Setting the density of HfS2 (CdI2 type) by variation of biaxial strain in the (0001) plane

This entry records a search for the biaxial strain in the (0001) plane at which HfS2 (CdI2 type) has a density of 6.23 g/cm³, to within 0.01 g/cm³. All runs use PBE+D3(BJ) in GPAW 26.7.0. It should be recorded that runs were possible at -0.8, 0, +0.8 and +1.6 % and at no other settings.

Starting at +1.6 %, the calculation yielded 6.08 g/cm³. It is known that stretching a crystal usually lowers its density. As the present value is too low, the search moved to 0 %, which gave 6.23 g/cm³. This result falls within the accepted tolerance around the target of 6.23 g/cm³. No further setting was tested.